This search looks for the biaxial strain in the (0001) plane that brings the band gap of Ba3SrTa2O9 (P-3m1) to 5.13 eV within 0.01 eV. All runs use HSE06@PBE in GPAW. Structures used here come from an earlier relaxation with LDA. The available settings were limited to -4.5, -3, -1.5 and 0 %.

Starting at 0 %, the calculation gives 5.27 eV. With the first setting already at the limit of the range and its result too high, every remaining candidate lies on one side. Next in line is -3 %, with a result of 5.13 eV. With this value inside the tolerance, the search stops after two runs.